Lattice parameter a of TiPbSO2 (Amm2) as a function of pressure

Calculations with CHGNet 0.3.0 in the chgnet package were used to find the pressure giving TiPbSO2 (Amm2) a lattice parameter a of 4.73 Å, within 0.03 Å. Runs were possible only at the following settings: 0, 4, 8 and 12 GPa.

The run at 0 GPa came first and gave 5.24 Å. So far the value had been too high. It is known that pressure usually shortens the lattice parameters. On that basis 4 GPa was chosen next, and it gave 5.01 Å. A linear estimate from the last two runs put the target at about 8.9 GPa. The run was made at 8 GPa, the nearest available, and gave 4.83 Å. A straight line through the last two runs reached the target at about 10.2 GPa. The nearest setting available, 12 GPa, gave 4.72 Å. The result fell within the tolerance, and no further runs were needed.